## How to pick, from crystals of three elements, a crystal with a given band gap

Suppose we need a crystal with a band gap of 3.2 eV, within 0.1 eV, and we have 12 crystals of three elements to choose from. The band gap is calculated with WC in FLEUR MaX-R8.1, one candidate at a time. It is important to know that the atomic positions and cell shapes came from an earlier relaxation with HSE06.

Before calculating anything, we collect the known mean atomic mass of every candidate in a table.

```json
[
  {"candidate": "AgGaS2 (P3m1)", "mean atomic mass (u)": 60.4},
  {"candidate": "BiVO4 (I4_1/amd)", "mean atomic mass (u)": 54.0},
  {"candidate": "Sn2Bi2O7 (Fd-3m)", "mean atomic mass (u)": 69.8},
  {"candidate": "SnSiO4 (P6_3)", "mean atomic mass (u)": 35.1},
  {"candidate": "Mg3CdTe4 (P-43m)", "mean atomic mass (u)": 87.0},
  {"candidate": "KGaO2 (R-3m)", "mean atomic mass (u)": 35.2},
  {"candidate": "MgGeO3 (Cmcm)", "mean atomic mass (u)": 29.0},
  {"candidate": "AlAgSe2 (I-42d)", "mean atomic mass (u)": 73.2},
  {"candidate": "AlAgS2 (P3m1)", "mean atomic mass (u)": 49.7},
  {"candidate": "SrMgO2 (P4/mmm)", "mean atomic mass (u)": 36.0},
  {"candidate": "ScAlO3 (R-3c)", "mean atomic mass (u)": 24.0},
  {"candidate": "Ba5TeSe4 (I4/m)", "mean atomic mass (u)": 113.0}
]
```

To choose among the candidates, we rely on earlier results for crystals of three elements. In those, a higher mean atomic mass has mostly been accompanied by a smaller band gap. A first calculation for AlAgS2 gives 1.7 eV. Since the result is too low, the next candidate should have a lower mean atomic mass. ScAlO3, at 24.0 u, gives 4.0 eV. A linear estimate from the last two results gives a mean atomic mass of about 32.9 u. The closest remaining candidate is SnSiO4, at 35.1 u. The result is 3.2 eV. Since this result falls within the tolerance, we have found the crystal that matches 3.2 eV, after three runs.